### Looking through crystals of space group I-4m2 for the required band gap

This search covers 12 crystals of space group I-4m2. The target is a band gap of 1.12 eV, with a tolerance of 0.06 eV, and I calculate the candidates singly with PBE in ABINIT 10.8.3. The crystal structures used here had already been relaxed with PBEsol before I ran these calculations. For every candidate I already have the mean atomic mass, given in this table.

```
candidate,mean atomic mass (u)
Sc2AlInN4,36.0
GaIn2Sb3,110.8
Ga2InB2P5,43.1
SiGe,50.4
Cd5SeS4,76.9
Hf4CN,123.3
GaIn2AsP2,72.7
Hf2Ti2CN,79.8
Si4SnC5,29.1
Be5SeS4,25.2
Si9Sn,37.1
Zn2HgTe3,119.0
```

To choose the next candidate, I relied on earlier results for crystals of space group I-4m2: in these, a higher mean atomic mass mostly comes with a smaller band gap.

The first candidate is GaIn2Sb3, with a band gap of 0.00 eV. Since the result is too low, I moved to SiGe, whose mean atomic mass is lower at 50.4 u. The result is 0.00 eV. The value is too low. So the next pick is Be5SeS4, whose mean atomic mass is lower, at 25.2 u. It gives 2.81 eV. From a linear estimate over the last two runs, the mean atomic mass should be about 40.4 u. The closest remaining candidate is Ga2InB2P5 at 43.1 u, which gives 0.45 eV. Drawing a straight line through the two latest results suggests a mean atomic mass of roughly 38.0 u. The closest remaining crystal is Si9Sn, at 37.1 u, which yields 0.28 eV. The result for Si9Sn moved away from the target, against the rule of thumb, so the mean atomic mass is not all that counts. I continue the search. Since the result is too low, I moved to Si4SnC5, whose mean atomic mass is lower at 29.1 u. The result is 1.14 eV. With this result, I have found the crystal I was looking for, after six runs.